### Searching films with (11-20) faces that contain germanium for a target electron affinity

Which of 12 films with (11-20) faces that contain germanium has an electron affinity of 2.87 eV, within 0.05 eV? We calculate the electron affinity for one candidate at a time, with PBE in CP2K. PBEsol provides the relaxed structures. The calculations here start from them. Earlier calculations give the band gap of each candidate. The table lists them.

```
candidate,crystal structure,film,band gap (eV)
Ge4SnTe4Se(11-20),R3m,8.4 Å,0.627
SiGe2(11-20),P3m1,"7.9 Å, H-capped",1.220
SiGe(11-20),R-3m,"3.9 Å, H-capped",2.185
TaGe2Sb(11-20),R3m,3.7 Å,0.510
SiGe2C(11-20),P3m1,7.0 Å,0.269
CaGe2(11-20),P6_3mc,8.0 Å,0.400
Hf2NiPtGe2(11-20),R3m,4.2 Å,0.264
Si2Ge(11-20),P3m1,"5.9 Å, H-capped",1.556
Si3Ge(11-20),R3m,"7.8 Å, H-capped",1.330
Ge(11-20),R-3,"6.2 Å, H-capped",1.076
SiGe5C2(11-20),P3m1,3.6 Å,0.425
Si2Ge5C(11-20),P3m1,3.8 Å,0.640
```

The choice follows a trend from earlier results for films with (11-20) faces that contain germanium: a larger band gap mostly comes with a smaller electron affinity.

The search begins with Si3Ge(11-20), at an electron affinity of 3.36 eV.

We need a lower value, so we move to a larger band gap. SiGe(11-20) has 2.185 eV and gives 2.86 eV.

So this crystal is the one we want. The search ends.